**Screening crystals that contain lead for a target density of states near the Fermi level**

Problem: which of 9 crystals that contain lead has a density of states near the Fermi level of 0.22 states/eV per atom, to within 0.02 states/eV per atom? We calculate the density of states near the Fermi level with PBE in CP2K, one candidate at a time. Each crystal structure was first relaxed with rev-vdW-DF2, and the calculations started from these geometries.

The table lists the mean atomic mass of the candidates, which is known in advance.

```
candidate,structure,mean atomic mass (u)
TiPbTeO2,Pmm2,82.93
TiPbTe3,R3m,127.57
CdSnPbTe4,R3m,135.53
SiPbSe3,R3m,94.44
WPbTe2S2,P3m1,118.39
Ge2SnPbTe5,P3m1,123.24
Si4Ge4PbC,R3m,62.21
Si3Ge2PbC2,P3m1,57.59
GePbSe3,R3m,103.35
```

Earlier results for crystals that contain lead show that those with a higher mean atomic mass mostly have a higher density of states near the Fermi level. We use this to decide which candidate to try next.

For GePbSe3, the first crystal we calculate, the density of states near the Fermi level is 0.45 states/eV per atom.

The value exceeds the target, so Si4Ge4PbC, with a lower mean atomic mass of 62.21 u, comes next and gives 0.24 states/eV per atom.

That makes it the crystal we set out to find.